Finding the biaxial strain in the (110) plane that gives PbTiO3 (P4mm) a chosen volume per atom

The question here is which biaxial strain in the (110) plane sets the volume per atom of PbTiO3 (P4mm) to 13.475 Å³, within 0.050 Å³, and we answer it with PBE calculations in the unnamed code. The available settings are -3.6, -2.4, -1.2 and 0 %, and no others.

Our first run uses 0 % and returns 14.096 Å³. The current result is too high. It is known that stretching a crystal usually gives it more volume. The search accordingly steps to -2.4 %, where the value becomes 13.569 Å³.

The result approaches the target but does not reach it. A run further on, at -3.6 %, gives 13.317 Å³. The search ends without a match. Between -3.6 % and -2.4 % the results pass 13.475 Å³, but neither is close enough. The best of them is -2.4 %, which gives 13.569 Å³. Interpolating linearly between the two results gives roughly -2.8 % for the target.